At which uniaxial strain along z does the pressure of Pd (fcc) come to 2.0 GPa, within 0.3 GPa? We determine this with r2SCAN in the unnamed plane-wave code. Calculations are possible at -3, -2.5, -2, -1.5, -1 and −0.5 % and at no intermediate or further settings.

We start at −3 % and obtain 6.1 GPa.
So far the result is too high, and stretching a crystal lowers the pressure in it. The search therefore continues with −1.5 % and obtains 2.9 GPa.
The last two runs, joined by a straight line, point to about −1.08 %. At −1 %, the nearest available setting, the result is 1.9 GPa.
This is close enough to the target of 2.0 GPa, which ends the search after three runs.